This search identifies, among 12 point defects in crystals that contain arsenic, a crystal whose defect formation energy equals 3.990 eV within 0.100 eV, calculating one candidate at a time (PBEsol, GPAW).

From earlier calculations, the candidates have the following outward shifts of the neighbours:

| candidate | crystal structure | defect | mean outward shift of neighbours (Å) |
|---|---|---|---|
| ScAl2As3 | P-6m2 | As vacancy (next to 6 Al), cell of 23 atoms | 0.1 |
| Al5As3P2 | Cm | As vacancy (site 1 of 3), cell of 29 atoms | -0.3 |
| GaAs | wurtzite | As vacancy, cell of 35 atoms | -0.2 |
| AlInAsP | Cc | As vacancy, cell of 31 atoms | -0.2 |
| Al3Ga2As5 | R3m | Al-on-Ga antisite (site 1 of 2), cell of 30 atoms | 0.0 |
| Al2InAsP2 | Imm2 | As-on-In antisite, cell of 30 atoms | 0.0 |
| BiAs | R3m | Bi-on-As antisite, cell of 32 atoms | 0.2 |
| Al4AsP3 | Cm | P vacancy (site 3 of 3), cell of 31 atoms | -0.2 |
| Ga3AlAs4 | P3m1 | As vacancy (site 4 of 4), cell of 31 atoms | -0.2 |
| GaInAs2 | P-4m2 | In-on-Ga antisite, cell of 32 atoms | 0.1 |
| AlGaSbAs | R3m | Ga-on-As antisite, cell of 28 atoms | 0.0 |
| Cu6Hg3As4S12 | R3 | Hg-on-As antisite (site 2 of 2), cell of 25 atoms | 0.3 |

Earlier results show that point defects in crystals that contain arsenic with a larger outward shift of the neighbours mostly have a lower defect formation energy. The selection follows this trend.

First, the Bi-on-As antisite in BiAs is calculated: 0.467 eV.

This is too low, so a crystal with a smaller outward shift of the neighbours follows: the As vacancy in Al5As3P2 (-0.3 Å), giving 3.907 eV.

This crystal is the one sought, and the search ends.